**Matching a required density within crystals that contain selenium**

The task is to find, among 8 crystals that contain selenium, one whose density is 5.13 g/cm³ within 0.10 g/cm³. The density comes from PBEsol calculations in VASP 6.6.1, run for one candidate at a time.

Here is the mean atomic mass for all candidates, which was known beforehand.

```
candidate           mean atomic mass (u)
Ta2Te2Se9 (Fdd2)                   102.1
CuAg2SeC3S2N3 (Cm)                  41.7
Ti2SeS (Imm2)                       51.7
W3SeO12 (R-3)                       51.4
Cu4SeSO2 (P2)                       49.7
NaAsSe2 (Cm)                        64.0
Li8Se3O (Pm-3m)                     25.7
Cd2Pb6Se5S3 (Pm)                   122.4
```

Among crystals that contain selenium, a higher mean atomic mass has mostly gone with a higher density in earlier results, so the next candidate is chosen accordingly. The search begins with W3SeO12, which gives 7.09 g/cm³. That is too high, so the next pick has a lower mean atomic mass: Li8Se3O, with 25.7 u. It gives 2.87 g/cm³. A linear estimate from the last two points places the target near a mean atomic mass of 39.5 u. The nearest candidate left is CuAg2SeC3S2N3 (41.7 u), which gives 3.35 g/cm³. Too low. The next candidate is Cu4SeSO2, whose mean atomic mass is higher at 49.7 u, and it gives 5.81 g/cm³. After four runs, the search ends without a match. Going by the results so far and the rule that guided the search, the crystal we want should have a mean atomic mass between 41.7 u and 49.7 u, but none of the untried candidates falls in that window. The closest result was that of Cu4SeSO2, at 5.81 g/cm³.